We have 13 crystals that contain antimony and want one whose density is 7.37 g/cm³, give or take 0.10 g/cm³. The density is calculated with GPAW 26.7.0 at the rSCAN level, one crystal at a time. The table below lists the mean atomic mass of each candidate, which is already known.

```
candidate,structure,mean atomic mass (u)
InSb,rock salt,118.29
Ga2SbAs,P-4m2,84.03
ScPtSb,half-Heusler,120.60
AlBSbP,P3m1,47.63
In2SbAs,P-4m2,106.58
InSb,zinc blende,118.29
AlSbAs2,P3m1,74.65
In6SbAs2P3,P3m1,87.79
Al6SbAs2P3,P3m1,43.87
SnSb,WC type,120.23
Ga4Sb2AsP,P3m1,78.54
In4Sb2AsP,P3m1,101.09
NaTi2SbC,P4/mmm,50.50
```

We can use earlier results for crystals that contain antimony here: those with a higher mean atomic mass mostly have a higher density, so this guides the choice. We start with In2SbAs, whose density comes out as 5.58 g/cm³. That falls short of the target, so we choose a candidate with a higher mean atomic mass, namely ScPtSb at 120.60 u. The calculation gives 9.37 g/cm³. Since the value is too high, we look for a lower mean atomic mass. InSb (rock salt) has 118.29 u, and its result is 7.00 g/cm³. That is too low, so we pick a crystal with a higher mean atomic mass: SnSb, whose mean atomic mass is 120.23 u. It gives 7.33 g/cm³. This lies within the tolerance, so we have found our crystal after four runs.